This search looks for a band gap of 0.628 eV, within 0.050 eV, among 9 films that contain aluminium. Each candidate is calculated in turn with PBEsol in the unnamed plane-wave code. The table gives the mean nearest-neighbour distance of the candidates, taken from earlier calculations.

\begin{tabular}{lrrr}
\hline
candidate & crystal structure & film & mean nearest-neighbour distance (Å) \\
\hline
Ta6Al7(10-11) & R-3m & 4.4 Å & 2.581 \\
Al2GaIn3N6(010) & Cm & 10.0 Å & 1.926 \\
TiTaAl2Ru4(11-20) & R-3m & 8.6 Å & 2.551 \\
Sr5Zn2Al3Ge5(11-20) & – & 11 Å, Zn at the surface & 2.695 \\
Al2In3As5(11-20) & R3m & 8.4 Å & 2.527 \\
CaAlGa(10-10) & – & 8 Å, Al at the surface & 2.811 \\
Al4SbAs3(10-10) & – & 14 Å, Sb at the surface & 2.468 \\
ScAlIn2N4(010) & – & 8 Å, N at the surface & 1.968 \\
NbAlO4(010) & Pbcn & 16.9 Å & 1.852 \\
\hline
\end{tabular}

Among films that contain aluminium, those with a larger mean nearest-neighbour distance mostly have a smaller band gap, according to earlier results. The search uses this trend.

1. Our first candidate, Ta6Al7(10-11), yields 0.000 eV.
2. This falls short of the target. The next candidate has a smaller mean nearest-neighbour distance. We choose Al4SbAs3(10-10), with 2.468 Å, which yields 0.615 eV.

With this result inside the tolerance, the search identifies this crystal and stops.